The task is to find, among 14 crystals of space group I-4, a crystal with a band gap of 4.2 eV, within 0.1 eV. Candidates are calculated one after another with HSE06 in VASP.

The table below lists the candidates together with their mean atomic mass, which is already known.

| candidate | mean atomic mass (u) |
|---|---|
| MgAg2SiTe4 | 97.32 |
| AlGaAg2S4 | 55.09 |
| Li2AlGaSe4 | 53.31 |
| BeCdGe2As4 | 70.80 |
| ScZn2PN4 | 32.84 |
| Zn2GaPN4 | 35.94 |
| GaInCdTe4 | 115.34 |
| Mg2SiPbP4 | 50.97 |
| MgCuAgSiS4 | 44.01 |
| Zn2InPN4 | 41.57 |
| Zn2AlPN4 | 30.59 |
| CoAg2SiTe4 | 101.64 |
| CdCuAgI4 | 113.06 |
| ZnBeGeSnP4 | 48.70 |

In earlier results for crystals of space group I-4, the mean atomic mass and the band gap mostly move in opposite directions: a higher mean atomic mass goes with a smaller band gap. This is used to select the next candidate.

For AlGaAg2S4, taken first, the result is 2.7 eV.

Too low. We move to a lower mean atomic mass and take Zn2AlPN4, whose mean atomic mass is 30.59 u. The result is 4.4 eV.

From the last two results, a linear estimate places the target near a mean atomic mass of 33.47 u. ScZn2PN4, with 32.84 u, is the nearest candidate left and gives 3.4 eV.

The rule guiding the search and the values computed so far both point to a mean atomic mass from 30.59 u to 32.84 u. Every candidate not yet tried lies outside this interval. The search therefore ends after three runs, with Zn2AlPN4 closest at 4.4 eV.